**CaSO4 (Cmcm): biaxial strain in the (001) plane for a specified maximum zone-centre phonon frequency without LO shift**

Goal: a maximum zone-centre phonon frequency without LO shift of 1124.4 cm⁻¹ for CaSO4 (Cmcm), within 1.0 cm⁻¹, set by biaxial strain in the (001) plane. All runs are PBEsol calculations in VASP 6.6.1. Permitted settings for the runs are -2.4, -1.6, -0.8 and 0 %. Intermediate values are not available.

The first run, at 0 %, gives 1102.5 cm⁻¹. The opening run at the end of the available range fell short of the target. With one side excluded, -0.8 % is tried next. It gives 1109.7 cm⁻¹. A linear estimate from the last two runs puts the target at about -2.43 %. The run at -2.4 %, the closest setting, gives 1124.4 cm⁻¹. The target is met within the tolerance, which ends the search.